# Target band gap: a search through crystals of space group I-42d

Calculations with r2SCAN+D3(BJ) in GPAW were run on 10 crystals of space group I-42d, one at a time, to find one whose band gap reached 2.746 eV within 0.060 eV. Known from previous calculations, the mean nearest-neighbour distance of the candidates was as follows.

| candidate | mean nearest-neighbour distance (Å) |
|---|---|
| AlAgTe2 | 2.659 |
| Ga2GeSe | 2.447 |
| LiInS2 | 2.430 |
| Al2GeSe | 2.452 |
| GeS2 | 2.225 |
| AlCuTe2 | 2.580 |
| SiS2 | 2.136 |
| LiInTe2 | 2.751 |
| Ga2SiSe | 2.425 |
| SiSe2 | 2.286 |

For crystals of space group I-42d, earlier results showed mean nearest-neighbour distance and band gap moving in opposite directions: where the mean nearest-neighbour distance was larger, the band gap was mostly smaller. The candidates were chosen accordingly.

Run 1 was on GeS2. The band gap came to 2.823 eV.

To bring the value down toward the target, a larger mean nearest-neighbour distance was tried: SiSe2, at 2.286 Å, which gave 2.746 eV.

The search ended with SiSe2, whose result of 2.746 eV met the target. Total: two runs.